We search for the strain along [11-20] under uniaxial stress that brings the minimum optical phonon frequency of ZrB2 (P6/mmm) to 433.4 cm⁻¹ ± 1.0 cm⁻¹. All runs use PBE in VASP. Only the settings 0, +1.2, +2.4 and +3.6 % can be used.

The first run, at 0 %, gives 448.4 cm⁻¹. The first run used a setting at one end of the range. Its result was too high. Only settings on one side remain, so the next run uses +2.4 %. It gives 432.8 cm⁻¹. That is close enough to 433.4 cm⁻¹. No further runs are needed. By interpolation, a value of exactly 433.4 cm⁻¹ corresponds to about +2.31 %.